Which of 10 crystals that contain magnesium has a bulk modulus of 168 GPa, to within 5 GPa? We calculate the bulk modulus for one candidate at a time, using r2SCAN in the unnamed plane-wave code.

The table below lists the formation energy of each candidate, taken from earlier calculations.

```
candidate	structure	formation energy (eV/atom)
Mg2Bi3SbO12	Cmm2	-1.5242
MgTiN2	P3m1	-1.4108
MgZr2As3Cl	P4/mmm	-1.1441
Mg2Si	antifluorite	-0.2007
Mg3As2	P-3m1	-0.7654
Mg2SiSnN4	I-4	-0.8864
MgZr2N3Cl	P4/mmm	-1.6510
Mg3Te2Se	P3m1	-1.1719
CaMgGe	half-Heusler	-0.5838
MgSn3C4N8	R-3m	-0.0052
```

For crystals that contain magnesium, earlier results suggest that the bulk modulus is mostly lower where the formation energy is higher. This is our guide in choosing the next candidate.

1. First, Mg2Si: the calculation gives 58 GPa.
2. The result is below the target, so the next candidate should have a lower formation energy. We choose Mg3Te2Se, with -1.1719 eV/atom, and get 40 GPa.
3. Against the rule of thumb, Mg3Te2Se takes us further from the target. This shows that formation energy is not the only thing that matters, but we continue. Since the value is too low, we look for a lower formation energy. Mg2Bi3SbO12 has -1.5242 eV/atom, and its result is 152 GPa.
4. The last two results define a straight line that reaches the target at a formation energy of about -1.5745 eV/atom. MgZr2N3Cl, with -1.6510 eV/atom, is the closest of the remaining crystals, and it gives 166 GPa.

This is within the tolerance, so this crystal is the one we were looking for.